Finding the biaxial strain in the (001) plane that gives Fe2Ni (I4/mmm) a target in-plane stress

For Fe2Ni (I4/mmm), we search for the biaxial strain in the (001) plane that gives an in-plane stress of 1.7 GPa within 0.4 GPa, using PBE in VASP. A run is possible at -1.6, -0.8, +0.8 and +1.6 %, and at no setting in between or beyond.

We start at +1.6 % and obtain 3.7 GPa. So far the result is too high. Because more stretching needs more tensile stress, the next run uses +0.8 % and obtains 1.9 GPa. The target, 1.7 GPa, is reached within the tolerance, and the search stops.